Target maximum zone-centre phonon frequency without LO shift for TaVO5 (Pmn2_1): scan of biaxial strain in the (010) plane

Which biaxial strain in the (010) plane gives TaVO5 (Pmn2_1) a maximum zone-centre phonon frequency without LO shift of 990.66 cm⁻¹ within 2.00 cm⁻¹? Runs with PET-OMAD-S+D3(BJ) in UPET answer this. Only the settings -0.8, 0, +0.8 and +1.6 % are available for runs.

At +1.6 %: 977.91 cm⁻¹. With the value from the extreme setting too low, the search moves inward to +0.8 %, which gives 991.30 cm⁻¹. That matches 990.66 cm⁻¹ within tolerance, and the search stops here, after two runs. Interpolating between runs gives about +0.838 % for exactly 990.66 cm⁻¹.